Which of 10 crystals of space group Cm has a shear modulus of 114.63 GPa, within 4.00 GPa? We calculate the shear modulus with PET-OMat-S in UPET 0.3.1, one candidate at a time. The table below gives the mean nearest-neighbour distance for each candidate, taken from earlier calculations.

\begin{tabular}{lr}
\hline
candidate & mean nearest-neighbour distance (Å) \\
\hline
Al4GaAsP4 & 2.392 \\
AlGa3In2P6 & 2.409 \\
AlIn2As2P & 2.485 \\
GePb2C & 2.434 \\
Si5GePb2 & 2.485 \\
Ge6SnTe6Se & 2.810 \\
Si5GeC4 & 1.858 \\
Be6Te5Se & 2.366 \\
Fe2CoNiB2 & 2.124 \\
Si5SnC4 & 1.875 \\
\hline
\end{tabular}

We can use what earlier results tell us about crystals of space group Cm. In these, the ones with a larger mean nearest-neighbour distance mostly have a lower shear modulus, and this steers the search.

We begin with Fe2CoNiB2, which gives 107.43 GPa. The result is below the target. We therefore move to a smaller mean nearest-neighbour distance and try Si5SnC4 (1.875 Å), which gives 58.00 GPa. The result for Si5SnC4 moved away from the target, against the rule of thumb, so mean nearest-neighbour distance is not all that matters. The search goes on. We are too low, which points to a crystal with a smaller mean nearest-neighbour distance. With 1.858 Å, Si5GeC4 fits, and it gives 115.98 GPa. This is the crystal that meets the target, found after three runs.